Using SevenNet-0 in SevenNet, we look for the strain along [0001] under uniaxial stress that brings the transverse strain of Co3NiCu (R3m) to 0.5 %, within 0.1 %. What we have to work with is a fixed set of settings, namely -1.6, -0.8, +0.8 and +1.6 %.

We start at -0.8 %, which gives 0.2 %. What we have so far is too low. Physics helps here: a crystal that is stretched in one direction usually shrinks across it. Following that, the next setting is -1.6 %, and it gives 0.5 %. That is within the tolerance of the target, so the search stops here.